For Al5Co2NiCu2 (P4mm), we ask which biaxial strain in the (001) plane gives a strain normal to the plane of 1.53 %, with a tolerance of 0.30 %, and answer it with SevenNet-l3i5 runs in SevenNet. Runs can be performed at -1.5, -0.75, +0.75 and +1.5 %, but not at any intermediate setting.

We start at +0.75 %, which gives −1.33 %. The value we have is too low, and a crystal that is stretched in a plane usually gets thinner across it. This places the next run at −0.75 %, which returns 1.34 %. That result meets the target of 1.53 % within the tolerance, and we stop after two runs.